Controlling the mean nearest-neighbour distance of CdSe (zinc blende) with the biaxial strain in the (001) plane

For CdSe (zinc blende), we look for the biaxial strain in the (001) plane that brings the mean nearest-neighbour distance to 2.6475 Å, allowing a tolerance of 0.0007 Å. Each run is a PBEsol calculation in VASP 6.6.1. Only the following settings can be computed: -1, 0, +1 and +2 %.

We begin at 0 %, which gives 2.6371 Å. We know that stretching a crystal usually moves its atoms apart. With the current value too low, this points to +1 % as the next setting, and the run there gives 2.6420 Å.

A straight line through the last two runs reaches the target at about +2.1 %. The nearest setting available is +2 %, which gives 2.6470 Å. This is within the tolerance, so the search ends here.

The table below lists all the runs described above, in the order in which they were carried out.

| strain (%) | mean nearest-neighbour distance (Å) |
|---|---|
| 0 | 2.6371 |
| 1 | 2.6420 |
| 2 | 2.6470 |